The aim here is to find the biaxial strain in the (001) plane at which FeCoNi2 (Pmm2) attains a mean nearest-neighbour distance of 2.41 Å, to within 0.01 Å. The mean nearest-neighbour distance is computed with PBEsol in VASP. No settings other than -3, -2, -1 and 0 % were considered in the runs.

Starting at 0 %, the result is 2.45 Å. The current value is too high, and the physics offers a clear guide here: stretching a crystal usually moves its atoms apart. Following this, the search turns to -2 %, where the value is 2.41 Å. The value falls within the tolerance, and the search stops here, having used two runs.